Dependence of the mean nearest-neighbour distance of Ti4Co7Ge6 (Im-3m) on pressure

For Ti4Co7Ge6 (Im-3m), we seek the pressure at which the mean nearest-neighbour distance comes to 2.450 Å within 0.001 Å, using PBE calculations in the unnamed plane-wave code. Calculations are available only at 0, 1.5, 3, 4.5 and 6 GPa, so the answer must be chosen from these settings.

The search begins at 0 GPa with a value of 2.466 Å.

It is known that pressure usually brings the atoms closer together. The present value is too high, so the search moves to 1.5 GPa and obtains 2.460 Å.

A linear estimate from the last two results puts the target at about 4.0 GPa, so the run is made at 4.5 GPa, the closest setting available, and gives 2.446 Å.

A straight line through the last two runs reaches the target near 3.6 GPa. The nearest available setting, 3 GPa, gives 2.453 Å.

Neither 3 GPa nor 4.5 GPa reaches 2.450 Å within the tolerance, although their results enclose it and the two settings are neighbours. The better of them is 3 GPa, giving 2.453 Å. A straight line between their results meets the target at about 3.6 GPa.

All runs discussed so far are collected in the following table in chronological order.

| pressure (GPa) | mean nearest-neighbour distance (Å) |
|---|---|
| 0 | 2.466 |
| 1.5 | 2.460 |
| 4.5 | 2.446 |
| 3 | 2.453 |